The task here is to find the pressure at which Sn2Se6C (C222) has a lattice parameter c of 7.17 Å, allowing 0.01 Å either way. The calculations use PET-OMat-S+D3(BJ) in UPET. For this question, I am limited to 0, 1.5, 3 and 4.5 GPa.

My first run is at 0 GPa. The result is 7.24 Å. My result is too high at this point. Since pressure usually shortens the lattice parameters, the next setting should be 3 GPa. It gives 7.20 Å. A straight line through the last two runs reaches the target at about 5.3 GPa. The nearest setting available is 4.5 GPa, which gives 7.17 Å. With 7.17 Å at 4.5 GPa, the target of 7.17 Å is met after three runs.